The aim is to determine the biaxial strain in the (100) plane for which WMo3Se3S5 (Cm) attains an in-plane stress of -1.95 GPa, within a tolerance of 0.40 GPa. The calculations are carried out in UPET 0.3.1 with PET-MAD-S 1.6+D3(BJ). Calculations are available only at the following settings: -1.5, -0.75, +0.75 and +1.5 %.

A first calculation at -1.5 % returns -4.02 GPa.

So far the result is too low. It is known that more stretching needs more tensile stress. The search therefore moves to -0.75 %, which yields -2.00 GPa.

With this result inside the tolerance, the search is complete after two runs.